## Selecting from iridium-doped crystals by change in volume per atom

Which of 8 iridium-doped crystals has a change in volume per atom of -3.19 %, to within 0.10 %? We calculate the change in volume per atom with rVV10 in the unnamed code, one candidate at a time.

The following table collects the distance to the site's neighbours of the candidates, as found in earlier calculations.

| candidate | crystal structure | defect | mean distance to neighbours (Å) |
|---|---|---|---|
| SnSe2 | CdI2 type | Ir-doped, cell of 27 atoms | 2.549 |
| PtSe2 | CdI2 type | Ir-doped, cell of 54 atoms | 2.539 |
| SnS2 | CdI2 type | Ir-doped, cell of 27 atoms | 2.415 |
| WSe2 | P6_3/mmc | Ir-doped, cell of 24 atoms | 2.617 |
| MoSe2 | P6_3/mmc | Ir-doped, cell of 24 atoms | 2.590 |
| HfS2 | CdI2 type | Ir-doped, cell of 27 atoms | 2.478 |
| InSe | P6_3/mmc | Ir-doped, cell of 32 atoms | 2.478 |
| Ge2Sb2Te5 | P-3m1 | Ir-doped, cell of 36 atoms | 2.761 |

Among iridium-doped crystals, a larger distance to the site's neighbours has mostly gone together with a larger change in volume per atom in earlier results, and we use this to choose. For the first candidate, Ir-doped HfS2, the calculation gives -2.83 %. The value exceeds the target, so we turn to a crystal with a smaller distance to the site's neighbours. For Ir-doped SnS2, at 2.415 Å, the result is -3.25 %. So this crystal is the answer, matching -3.19 % closely enough.